The search covers 10 crystals of space group F-43m that contain germanium, with the goal of a maximum atomic spin moment of 3.56 μB to within 0.04 μB. Candidates are calculated one by one with PBEsol as implemented in GPAW 26.7.0.

Values of the mean nearest-neighbour distance for the candidates are known from earlier calculations and are collected below.

```
candidate  mean nearest-neighbour distance (Å)
MnNiPdGe                                  2.58
MnNiPtGe                                  2.59
MnNiRhGe                                  2.55
MnFeCoGe                                  2.44
Fe2CoGe                                   2.45
MnAgPtGe                                  2.71
BeCoNiGe                                  2.38
MnNiAuGe                                  2.64
MnCoNiGe                                  2.47
MnNiRuGe                                  2.54
```

In earlier results for crystals of space group F-43m that contain germanium, those with a larger mean nearest-neighbour distance mostly had a larger maximum atomic spin moment. The search relies on this trend when choosing candidates.

For the first candidate, MnNiRhGe, the calculated maximum atomic spin moment is 3.35 μB. The result lies below the target, so the search turns to MnNiPdGe, whose mean nearest-neighbour distance of 2.58 Å is larger. Its calculated value is 3.47 μB. A linear estimate from the last two results suggests a mean nearest-neighbour distance of roughly 2.60 Å. The closest remaining candidate is MnNiPtGe (2.59 Å), which yields 3.44 μB. The value for MnNiPtGe runs against the expected trend and lies further from the target. Other factors besides the mean nearest-neighbour distance play a part, and the search continues. Because the last result is too low, the search moves to a crystal with a larger mean nearest-neighbour distance, namely MnNiAuGe (2.64 Å). The result is 3.55 μB. The search is complete: MnNiAuGe gives 3.55 μB, close enough to 3.56 μB, after four runs.